Matching a specified elastic constant C12 among crystals that contain yttrium

Objective: identify which of 11 crystals that contain yttrium has an elastic constant C12 of 80.9 GPa, within 2.0 GPa. The elastic constant C12 is calculated for one candidate at a time with PET-OMat-S in UPET.

Earlier calculations give the following values of mean nearest-neighbour distance for the candidates.

```json
[
  {"candidate": "CaYFe2O5", "structure": "P4/mmm", "mean nearest-neighbour distance (Å)": 2.109},
  {"candidate": "Y3V3Tl2C2", "structure": "P-4m2", "mean nearest-neighbour distance (Å)": 2.395},
  {"candidate": "GdYBi2", "structure": "R-3m", "mean nearest-neighbour distance (Å)": 3.182},
  {"candidate": "Y3Ag4", "structure": "R-3", "mean nearest-neighbour distance (Å)": 2.950},
  {"candidate": "Y2ZnSnS6", "structure": "P-6m2", "mean nearest-neighbour distance (Å)": 2.504},
  {"candidate": "PrY", "structure": "R-3m", "mean nearest-neighbour distance (Å)": 3.619},
  {"candidate": "Y2MgC2", "structure": "P-6m2", "mean nearest-neighbour distance (Å)": 2.334},
  {"candidate": "Cs2NaYF6", "structure": "Fm-3m", "mean nearest-neighbour distance (Å)": 2.425},
  {"candidate": "Y2CoAg", "structure": "P4/mmm", "mean nearest-neighbour distance (Å)": 2.980},
  {"candidate": "YNbCS", "structure": "R3m", "mean nearest-neighbour distance (Å)": 2.397},
  {"candidate": "YCl3", "structure": "ReO3 type", "mean nearest-neighbour distance (Å)": 2.640}
]
```

Among crystals that contain yttrium, a larger mean nearest-neighbour distance has mostly gone with a lower elastic constant C12 in earlier results. The next candidate is chosen on this basis.

1. The first candidate is YCl3. Its elastic constant C12 is 6.1 GPa.
2. The value is too low. CaYFe2O5, with its smaller mean nearest-neighbour distance of 2.109 Å, is calculated next and yields 160.4 GPa.
3. The two most recent results, on a straight line, reach the target at a mean nearest-neighbour distance of approximately 2.383 Å. Calculated next: Y3V3Tl2C2 (2.395 Å), with 34.6 GPa.
4. A straight line through the last two results puts the target at a mean nearest-neighbour distance of about 2.290 Å. Of the remaining candidates, Y2MgC2 (2.334 Å) comes nearest. It gives 81.2 GPa.

This is the crystal that was looked for. No further candidates are examined.